# On the effective electron mass of crystals that contain oxygen and the search for a target value

A crystal with an effective electron mass of 0.6 mₑ within 0.1 mₑ is sought among 8 crystals that contain oxygen. The calculations, performed one candidate at a time, employ revPBE+D3(BJ) in VASP.

The band gap of each candidate, known from earlier calculations, is listed below.

```
candidate          band gap (eV)
KBiO2 (R-3m)                1.02
RbBiO2 (R-3m)               0.92
CaZn5O6 (P3m1)              0.95
In2Ag3BiO6 (C2/m)           1.81
AgBiO2 (R-3m)               1.01
InAgO2 (R-3m)               0.30
MgSnO2 (P2_1/m)             1.61
LiBiO2 (R-3m)               1.28
```

For crystals that contain oxygen, prior data suggest that the band gap and the effective electron mass rise together: a larger band gap mostly coincides with a larger effective electron mass. This relation is used to guide the search.

1. The initial candidate, RbBiO2, returns an effective electron mass of 0.3 mₑ.
2. This result is too low, so a crystal with a larger band gap is chosen next: MgSnO2, with a band gap of 1.61 eV. It gives 0.6 mₑ.

The calculated value for MgSnO2, 0.6 mₑ, fulfils the target of 0.6 mₑ, ending the search after two runs.